For KNaCo4Se4 (C2/m), the mean nearest-neighbour distance depends on the biaxial strain in the (001) plane. We look for the setting that gives 2.533 Å, within 0.002 Å, using SevenNet-l3i5 in SevenNet. The choice is restricted. Runs are possible at -1.5, -0.75, 0, +0.75 and +1.5 %, and not at values in between.

Our first run is at 0 %. It yields 2.526 Å. Here the result is too low. Since stretching a crystal usually moves its atoms apart, we can tell where to look rather than guess. The next run uses +0.75 %, and it yields 2.533 Å. This meets the target of 2.533 Å within the tolerance. The search took two runs.